**Locating the pressure at which SrZrAl2O6 (I-42m) attains a given density**

For SrZrAl2O6 (I-42m), the question is which pressure brings the density to 5.66 g/cm³, within 0.01 g/cm³. This is answered by calculations with PBEsol in VASP. Runs are limited to 0, 2.5, 5 and 10 GPa, and no intermediate settings are available.

The first run, at 5 GPa, gives 5.54 g/cm³. Physically, pressure raises the density. As the value so far is too low, the next run was made with 10 GPa, which yields 5.66 g/cm³. With this, the target of 5.66 g/cm³ is met within the tolerance, and the search stops here.